### Finding the strain along [1-100] under uniaxial stress at which TiNbAlC (P-3m1) reaches a target density

We search for the strain along [1-100] under uniaxial stress at which the density of TiNbAlC (P-3m1) equals 5.373 g/cm³ within 0.005 g/cm³, using LDA in Quantum ESPRESSO. Runs can only be done at -1.2, 0, +1.2 and +2.4 %. Nothing in between is available.

Starting at 0 %, the calculation returns 5.444 g/cm³. So far the result is too high. It is known that stretching a crystal usually lowers its density. This points to +1.2 % as the next setting, and it gives 5.408 g/cm³.

The linear estimate from the last two runs puts the target near +2.4 %. We run at +2.4 %, the closest setting, and obtain 5.372 g/cm³. The search ends at +2.4 %, where the value of 5.372 g/cm³ meets the target of 5.373 g/cm³.